Tuning the mean nearest-neighbour distance of Nb3AsP2 (Cm) by biaxial strain in the (010) plane

This section determines the biaxial strain in the (010) plane at which the mean nearest-neighbour distance of Nb3AsP2 (Cm) reaches 2.5571 Å, within 0.0020 Å, using r2SCAN calculations in VASP. Calculations are available only at the settings -1, 0, +1 and +2 %.

At 0 %, the initial run gives 2.5473 Å. Physical reasoning fixes the next step. The present value is too low, and stretching a crystal usually moves its atoms apart, so the search continues with +2 %, giving 2.5695 Å.

Following a straight line through the two latest results leads to about +0.9 %. The nearest setting, +1 %, produces 2.5585 Å. This satisfies the tolerance, which concludes the search.